Looking through crystals of four elements for a given bulk modulus

Among 10 crystals of four elements, we want the one that reaches a bulk modulus of 23.49 GPa, within 4.00 GPa. We compute the bulk modulus with RPBE in SIESTA, one crystal after another. Earlier calculations tell us the mean nearest-neighbour distance of all the candidates. Let us write them down.

```
candidate,structure,mean nearest-neighbour distance (Å)
RbPb2PBr2,P-6m2,3.25
Ba2TaAlO6,Fm-3m,2.18
TaNbAg2O6,R3,2.06
ZnHgTeSe,R3m,2.64
CdHgSeS,P3m1,2.66
CdHgTeSe,R3m,2.78
ZnHgSeS,R3m,2.47
ScGaCu2O4,P-3m1,1.94
CsLaNF,R3m,2.72
ZnCd2Te2S,P3m1,2.71
```

Earlier results for crystals of four elements show that those with a larger mean nearest-neighbour distance mostly have a lower bulk modulus. We use that to pick which candidate to try.

We start with ZnHgSeS, and its bulk modulus comes out at 56.36 GPa. Too high. We move to a larger mean nearest-neighbour distance and take CdHgTeSe, whose mean nearest-neighbour distance is 2.78 Å. It gives 36.28 GPa. That lands too high. We choose RbPb2PBr2, which has a larger mean nearest-neighbour distance of 3.25 Å, and get 24.65 GPa. We hit the target with RbPb2PBr2, at 24.65 GPa, after three runs.